# Tuning the uniaxial stress of Ta3S4 (C2/m) through the strain along [100] under uniaxial stress

To find the strain along [100] under uniaxial stress that gives Ta3S4 (C2/m) a uniaxial stress of −1.54 GPa (within 0.30 GPa), I ran UPET with PET-OMat-S at several settings. The calculations can only be done at -2, -1, +1 and +2 %, so those are the values to pick from.

The first run, at +2 %, gave 2.62 GPa. The value so far is too high. We know that more stretching needs more tensile stress. So I tried +1 % next. It gives 1.32 GPa.

A straight line through the last two runs reaches the target at about −1.2 %. The nearest available setting is −1 %. It gave −1.36 GPa. This lies within the tolerance of the target. The search took three runs.

For reference, this is the full list of runs in the order they were done.

| strain (%) | uniaxial stress (GPa) |
|---|---|
| 2 | 2.62 |
| 1 | 1.32 |
| −1 | −1.36 |